Determination of the thickness of a film with (10-10) faces at which MnFeTe2 (P-3m1) attains a specified density of states near the Fermi level

At what thickness of a film with (10-10) faces does the density of states near the Fermi level of MnFeTe2 (P-3m1) reach 1.192 states/eV per atom, within 0.020 states/eV per atom? Calculations with AM05 in SIESTA are used to answer this. All structures used here had first been relaxed with PBEsol. The settings open to calculation are restricted to 3.5, 7, 10.6 and 14.1 Å.

A first run at 10.6 Å gives 0.839 states/eV per atom. The result lies below the target. To learn which way to go, a second calculation is made at 3.5 Å, giving 1.182 states/eV per atom. The target of 1.192 states/eV per atom is met at 3.5 Å, with 1.182 states/eV per atom, after two runs.